# The biaxial strain in the (001) plane at which TiSiN2O (P2_1) reaches the wanted band gap

The question was at which biaxial strain in the (001) plane the band gap of TiSiN2O (P2_1) reaches 2.34 eV, to within 0.01 eV. I've tried to answer it with PW91 calculations in SIESTA. Bear in mind that the structures were relaxed with a different method, r2SCAN, before these runs. We can run at 0, +1.5, +3 and +4.5 %, but not at anything in between or beyond those.

To begin with I did a run at 0 % and got 2.41 eV. The first run used a setting at one end of the range, and its result was too high. That leaves only the settings on one side, so I tried +1.5 % next, which gave 2.34 eV. That falls within the tolerance, so no further runs were needed.